We search among 13 crystals of space group Pm for one with an effective hole mass of 0.48 mₑ. A difference of 0.09 mₑ is allowed. Each candidate is calculated in turn with LDA in GPAW 26.7.0. The crystal structures were relaxed beforehand with PBEsol.

For each candidate, earlier calculations provide the band gap. The following table collects them.

| candidate | band gap (eV) |
|---|---|
| Mg2Cd2HgSe4S | 0.32 |
| SiGeSn2O8 | 1.45 |
| YAl4Ga3N8 | 2.38 |
| Al2In2SeS3 | 1.31 |
| Al3GaAs2P2 | 1.20 |
| Al8SbAs7 | 1.12 |
| MgZn8CdSe10 | 1.02 |
| SiGe2SnO8 | 1.68 |
| Ga5In3N8 | 0.86 |
| MgZnGe2O4 | 1.68 |
| Cd2SeS | 0.52 |
| Mg3CdHgSe4S | 0.51 |
| YAl2Ga4InN8 | 1.53 |

The band gap helps us here. In earlier results for crystals of space group Pm, crystals with a larger band gap mostly also had a larger effective hole mass.

First we calculate SiGe2SnO8. Its effective hole mass is 1.35 mₑ. Too high. We need a smaller band gap, so we take Al2In2SeS3 (1.31 eV). It gives 0.52 mₑ. It is within the tolerance, so the search ends with this crystal.